Which of these 13 crystals that contain niobium has a formation energy of -2.9623 eV/atom, within 0.1000 eV/atom? We calculate the formation energy one candidate at a time with r2SCAN in VASP. Earlier calculations already give the mean nearest-neighbour distance of each candidate, listed below.

| candidate | structure | mean nearest-neighbour distance (Å) |
|---|---|---|
| LiNbSe3 | C2/m | 2.5970 |
| NbSi | NiAs type | 2.6605 |
| NbAl3Mo4 | P4/mmm | 2.6346 |
| SrLiNb2O6 | Cmmm | 2.1150 |
| TaNbO5 | P2_1/m | 1.8803 |
| NbCuO3 | R-3c | 1.9832 |
| HfNb7N8 | Cmmm | 2.1813 |
| HfTa2NbV2C4 | Pm | 2.1402 |
| HfNb2Mo3N6 | P3m1 | 2.2027 |
| TaNbAg2O6 | C2 | 1.9902 |
| Ca2NbSnO6 | I4/m | 2.1124 |
| Hf2NbPb3O9 | P4/mmm | 2.2016 |
| TaNb2In | P2/m | 2.7886 |

Earlier results for crystals that contain niobium show that those with a larger mean nearest-neighbour distance mostly have a higher formation energy. We use this to guide the choice.

1. We began with NbSi, whose formation energy comes out at -0.3200 eV/atom.
2. Too high. Going to a smaller mean nearest-neighbour distance, we tried NbCuO3 (1.9832 Å) and got -2.1501 eV/atom.
3. The result is above the target, so the next pick has a smaller mean nearest-neighbour distance. That is TaNbO5, with 1.8803 Å, and it gives -3.0191 eV/atom.

That matches the target of -2.9623 eV/atom, so this crystal is our answer and the search is done.